Here's a search for the biaxial strain in the (110) plane at which ZrHfSi2O8 (I-4m2) has a mean nearest-neighbour distance of 1.7189 Å (tolerance 0.0004 Å). All runs are PBE, done in VASP 6.6.1. Only -1, -0.5, 0, +0.5 and +1 % are available as settings for the runs, so intermediate values can't be checked directly.

Starting at +0.5 %, the result is 1.7249 Å. As the value is too high and stretching a crystal usually moves its atoms apart, the search shifts to 0 %. That run gave 1.7228 Å. Going by a straight line through the previous two points, the target should be near −0.93 %. At −1 %, the nearest setting on offer, the result is 1.7188 Å. This one is inside the tolerance, which ends the search.

Here are all the runs described above, in the order I ran them:

```
strain (%),mean nearest-neighbour distance (Å)
0.5,1.7249
0,1.7228
-1,1.7188
```